At which biaxial strain in the (11-20) plane does the mean nearest-neighbour distance of GaAlSb2 (P3m1) reach 2.668 Å, within 0.003 Å? We answer this with PET-OMat-S calculations in UPET. The available runs cover -4.5, -3, -1.5 and 0 % and no other settings.

A first run at 0 % yields 2.693 Å.

The current result is too high, and stretching a crystal usually moves its atoms apart. The search accordingly continues with -3 % and obtains 2.649 Å.

A straight line through the last two runs reaches the target at about -1.7 %. The nearest available setting is -1.5 %, which gives 2.668 Å.

That meets the target of 2.668 Å within the tolerance. The search ends after three runs.